There are 12 cadmium-doped crystals to choose from, and the goal is a substitution energy of 10.8 eV within 0.2 eV. Candidates are calculated in turn with PBEsol in the unnamed plane-wave code. Earlier calculations give the distance to the site's neighbours for every candidate, listed below.

| candidate | crystal structure | defect | mean distance to neighbours (Å) |
|---|---|---|---|
| ZnH4SeN2 | P2_1 | Cd-doped, cell of 32 atoms | 2.2951 |
| AlFeCo2 | Heusler | Cd-doped, cell of 32 atoms | 2.5259 |
| Nb3Sn | Pm-3n | Cd-doped, cell of 32 atoms | 2.9484 |
| Ag3Pt | Cu3Au type | Cd-doped, cell of 32 atoms | 2.8473 |
| Ti4O5 | I4/m | Cd-doped, cell of 36 atoms | 2.2018 |
| TiAu | P4/nmm | Cd-doped, cell of 32 atoms | 2.9824 |
| SiO2 | P3_221 | Cd-doped, cell of 54 atoms | 2.0431 |
| CuAgHgSiSe4 | I-4 | Cd-doped, cell of 32 atoms | 2.6703 |
| Mg3Sc2Ru | P4/mmm | Cd-doped, cell of 54 atoms | 3.1235 |
| AgPd2Sn | P4/mmm | Cd-doped, cell of 32 atoms | 2.8627 |
| AlGaInP3 | P3m1 | Cd-doped, +1% biaxial strain in the (0001) plane, cell of 24 atoms | 2.5058 |
| ZnAlInO4 | Imma | Cd-doped, cell of 28 atoms | 2.1911 |

The choice follows a trend seen in earlier results for cadmium-doped crystals: those with a larger distance to the site's neighbours mostly have a lower substitution energy.

1. The search begins with Cd-doped Ag3Pt, which gives -0.8 eV.
2. Since the value falls short, a candidate with a smaller distance to the site's neighbours comes next. That is Cd-doped SiO2 (2.0431 Å), which gives 10.8 eV.

The value is acceptably close to 10.8 eV, which makes this crystal the answer.